# SnO2 (rutile): steering its volume per atom with the biaxial strain in the (110) plane

At which biaxial strain in the (110) plane does the volume per atom of SnO2 (rutile) reach 11.915 Å³, to within 0.030 Å³? Calculations with rigid-ion Morse in LAMMPS 22 Jul 2025 answer the question. The available runs cover -0.75, 0, +0.75 and +1.5 % and nothing in between.

The first run, at +0.75 %, gives 12.107 Å³. It is known that stretching a crystal usually gives it more volume. With the current value too high, the search moves to 0 % and obtains 11.967 Å³. The result is closer, but not yet at the target, so we continue to −0.75 % and get 11.828 Å³. No setting reaches the target of 11.915 Å³. It lies between the results for the neighbouring settings −0.75 % and 0 %, but neither is within the tolerance. The closer of the two is 0 %, with 11.967 Å³, and a straight line between the two results meets the target at about −0.28 %.

For reference, the runs appear below in the sequence in which they were made.

| strain (%) | volume per atom (Å³) |
|---|---|
| 0.75 | 12.107 |
| 0 | 11.967 |
| −0.75 | 11.828 |